For SiGeC (P3m1), the aim is to locate the thickness of a film with (11-20) faces at which the mean nearest-neighbour distance equals 1.9204 Å within 0.0040 Å. The runs below were done with PBE in GPAW 26.7.0. For this question the available runs cover 5, 6.7, 8.3 and 10 Å only.

Starting at 10 Å, the calculation gives 1.9417 Å. Too high at the extreme setting, so the next run moves inward. At 6.7 Å the result is 1.9226 Å. The result lies within the allowed deviation from the target, so the search ends after two runs.